Which of 9 crystals of space group Pm has an effective electron mass of 0.29 mₑ, within 0.03 mₑ? Calculations with mBJ in VASP are run for one candidate at a time. The geometries used here come from an earlier relaxation with PBEsol.

The starting point is the minimum direct gap of each candidate, taken from earlier calculations. The table lists them.

| candidate | minimum direct gap (eV) |
|---|---|
| AlGa3SbAs3 | 0.70 |
| MgCdSn2O4 | 1.77 |
| TiCdH2O4 | 3.57 |
| GaIn3O6 | 3.10 |
| Ag2TeH2O | 0.91 |
| MgZn2CdO4 | 2.53 |
| Ga2In2SbAs3 | 0.33 |
| AlGa2BAs4 | 0.85 |
| Al3InO6 | 3.90 |

Among crystals of space group Pm, the minimum direct gap and the effective electron mass mostly rise together, according to earlier results. The search uses this relation.

1. The search starts with MgCdSn2O4, which gives 0.52 mₑ.
2. Since the result is too high, a candidate with a smaller minimum direct gap is chosen. Ag2TeH2O has a minimum direct gap of 0.91 eV and gives 0.28 mₑ.

This crystal is therefore the one sought, and the search ends.